# Screening single layers for a target electron affinity

I search 13 single layers for an electron affinity of 4.5 eV, within 0.1 eV, calculating each candidate in turn with revPBE+D3(BJ) in CP2K. I list below the known band gap of the candidates, as obtained in earlier calculations.

| candidate | band gap (eV) |
|---|---|
| InSe | 1.84 |
| CuI | 2.20 |
| BAs | 0.78 |
| Bi2Te3 | 1.13 |
| Bi4Te3S3 | 1.07 |
| BN | 4.69 |
| Bi2S3 | 1.20 |
| InTe | 1.34 |
| BrO3 | 0.74 |
| BP | 0.92 |
| GeSnSe2S2 | 0.35 |
| GaN | 2.17 |
| CdBr2 | 3.42 |

In earlier results for single layers, the electron affinity mostly went down when the band gap went up. This guides the search.

1. For Bi2S3, the first candidate, the electron affinity comes out as 5.1 eV.
2. Above the target. A crystal with a larger band gap comes next, InSe with 1.84 eV, giving 3.5 eV.
3. Linear estimate from the last two runs: a band gap of about 1.44 eV. Of those left, InTe (1.34 eV) is nearest and gives 3.7 eV.

No untried candidate has a band gap in the window from 1.20 eV to 1.34 eV, which is where the results and the search rule point. I therefore end the search after three runs. The nearest value came from Bi2S3: 5.1 eV.